### Finding the share of S replaced by Se that gives FeS (single layer) the wanted lattice parameter a

The question here is what share of S replaced by Se brings the lattice parameter a of FeS (single layer) to 3.5994 Å, to within 0.0050 Å. Calculations with SevenNet-0 in SevenNet 0.13.0 answer it. For this check, the available settings are 0, 25, 50, 75 and 100 %, so the answer has to come from one of those.

Starting point 25 %, result 3.6085 Å.

The value is above the target, but one run says nothing about the slope. A second run at 0 % gives 3.5967 Å.

Good enough. The search ends here, after two runs in total.

Interpolated, the setting for exactly 3.5994 Å is about 5.7 %.